This search determined the strain along [001] under uniaxial stress at which the volume per atom of LaFeSi (P4/nmm) equalled 19.55 Å³ within 0.04 Å³, using r2SCAN in the unnamed plane-wave code. The runs were restricted to the following settings: -4.5, -3, -1.5 and 0 %.

Starting at 0 %, the calculation returned 20.10 Å³. The result up to this point was too high. Because stretching a crystal usually gives it more volume, the setting was changed to −1.5 %. This gave 19.87 Å³. A straight line through the last two runs reached the target at about −3.6 %. The nearest available setting, −3 %, gave 19.65 Å³. The change was in the right direction but too small. A run further along, at −4.5 %, gave 19.43 Å³. The search ended without a matching setting. Between −4.5 % and −3 %, which were adjacent, the results bracketed 19.55 Å³ without either lying within the tolerance. The nearest value, 19.65 Å³, belonged to −3 %. A straight line through both results crossed 19.55 Å³ near −3.7 %.